For Mg3ZnO4 (Cmmm), I want to know at which biaxial strain in the (001) plane the minimum direct gap equals 3.375 eV to within 0.020 eV. I run FLEUR MaX-R8.1 with PBEsol at a series of settings to find out. I have set up calculations at -1.2, 0, +1.2 and +2.4 % only. Settings between these values are not possible.

I started at +2.4 %, which gives 3.089 eV. First run: extreme setting, value too low. Remaining settings lie on one side. Run at +1.2 % gives 3.261 eV. A straight line through the last two runs reaches the target at about +0.4 %. The nearest available setting is 0 %, which gives 3.371 eV. Since this is within the tolerance, no further runs were needed.